Which of 15 point defects in crystals that contain aluminium has a defect formation energy of 3.490 eV, within 0.200 eV? We calculate the defect formation energy with MACE-MPA-0 in MACE 0.3.16, one candidate at a time. The maximum shift of a host atom of each candidate is known from earlier calculations and appears below.

<table>
<tr><th>candidate</th><th>crystal structure</th><th>defect</th><th>max. shift of a host atom (Å)</th></tr>
<tr><td>CrAl</td><td>P4/nmm</td><td>Al vacancy, cell of 31 atoms</td><td>0.121</td></tr>
<tr><td>MnAl2Mo3</td><td>P4mm</td><td>Mo vacancy (next to 5 Al, 1 Mn and 8 Mo), cell of 23 atoms</td><td>0.082</td></tr>
<tr><td>Al3Co</td><td>P4/mmm</td><td>Co vacancy, cell of 31 atoms</td><td>0.101</td></tr>
<tr><td>Al5CuWMo</td><td>P4/mmm</td><td>W-on-Mo antisite, cell of 32 atoms</td><td>0.031</td></tr>
<tr><td>AlGa2In3As6</td><td>P3m1</td><td>Ga interstitial, cell of 37 atoms</td><td>0.252</td></tr>
<tr><td>AlGa4InN6</td><td>P3m1</td><td>Li interstitial, cell of 37 atoms</td><td>0.120</td></tr>
<tr><td>Al7AsP6</td><td>Cm</td><td>P vacancy (site 4 of 6), cell of 41 atoms</td><td>0.386</td></tr>
<tr><td>Y3Al2InN6</td><td>P31m</td><td>Al vacancy, cell of 35 atoms</td><td>0.591</td></tr>
<tr><td>Sc5AlN6</td><td>P2/m</td><td>N vacancy (site 3 of 4), cell of 23 atoms</td><td>0.172</td></tr>
<tr><td>Al5GaAs6</td><td>Pmm2</td><td>As-on-Al antisite (site 1 of 3), cell of 24 atoms</td><td>0.076</td></tr>
<tr><td>AlGaB4N6</td><td>Cm</td><td>N vacancy (site 6 of 6), cell of 35 atoms</td><td>0.431</td></tr>
<tr><td>Al3SbAsP</td><td>P3m1</td><td>Sb vacancy, cell of 23 atoms</td><td>0.577</td></tr>
<tr><td>AlCoNiRu</td><td>F-43m</td><td>Ni-on-Co antisite, cell of 32 atoms</td><td>0.018</td></tr>
<tr><td>AlGa3Sb2As2</td><td>R3m</td><td>As-on-Ga antisite (next to 3 As and 1 Sb), cell of 32 atoms</td><td>0.074</td></tr>
<tr><td>AlGaIn2O6</td><td>P-6m2</td><td>O vacancy (next to 1 Ga and 3 In), cell of 29 atoms</td><td>0.256</td></tr>
</table>

Earlier results on point defects in crystals that contain aluminium guide the selection. Where the maximum shift of a host atom is larger, the defect formation energy is mostly higher as well.

For the As-on-Al antisite in Al5GaAs6, the first candidate, the calculation gives 1.880 eV. The value is too low. Next comes the Ga interstitial in AlGa2In3As6, with a larger maximum shift of a host atom of 0.252 Å, and it gives 1.923 eV. The result falls short of the target. We move to a larger maximum shift of a host atom and pick the P vacancy in Al7AsP6 (0.386 Å), which gives 3.528 eV. That is within the tolerance, so this crystal is the one sought. The search stops here.